The aim was a density of 3.01 g/cm³ for Li16Sb2N8O (R-3), with a tolerance of 0.01 g/cm³, reached by varying the pressure. All runs were done in UPET at the PET-OMat-S level. Runs were available for 0, 3, 6 and 9 GPa, and only for these.

The search began at 9 GPa, which gave 3.30 g/cm³. The result up to this point was too high, and pressure raises the density. The search accordingly moved to 3 GPa, where the value was 3.11 g/cm³. Taking a straight line through the previous two runs, the target lay at about -0.2 GPa. 0 GPa was the nearest setting available and gave 3.00 g/cm³. This was within the tolerance, and the search ended after three runs.

The following table records every run in the order it was made.

| pressure (GPa) | density (g/cm³) |
|---|---|
| 9 | 3.30 |
| 3 | 3.11 |
| 0 | 3.00 |